Target median optical transition energy: a search over crystals of three elements

Which of 12 crystals of three elements has a median optical transition energy of 16.13 eV, within 0.40 eV? The median optical transition energy is calculated one candidate at a time with HSE06 in VASP. The table below lists the minimum direct gap of each candidate from earlier calculations.

```
candidate	minimum direct gap (eV)
MgSiP2 (I-42d)	2.00
NaCdF3 (cubic perovskite)	6.47
ZrGeO3 (cubic perovskite)	2.85
RbCdF3 (cubic perovskite)	6.78
AlCuS2 (P6_3/mmc)	2.79
Li3TaO4 (I-43m)	6.08
AgNbO3 (P4mm)	3.20
LaInO3 (cubic perovskite)	4.54
Mg5CdO6 (P-6m2)	3.27
Ba3CdO4 (Amm2)	1.56
SiPb6O8 (F-43m)	3.48
CsCdF3 (cubic perovskite)	6.51
```

Earlier data on crystals of three elements show a trend. A larger minimum direct gap mostly comes with a higher median optical transition energy. The search begins with ZrGeO3. The calculated median optical transition energy is 6.13 eV. To bring the value up, a crystal with a larger minimum direct gap is chosen. This is RbCdF3 (6.78 eV), which gives 16.74 eV. Linear estimate: a minimum direct gap of about 6.55 eV. Nearest candidate left: CsCdF3, with 6.51 eV. Result: 15.02 eV. The search stopped after three runs. According to the results and the search rule, the wanted minimum direct gap lies between 6.51 eV and 6.78 eV. No untried candidate has a minimum direct gap in this range. The closest result was 16.74 eV, for RbCdF3.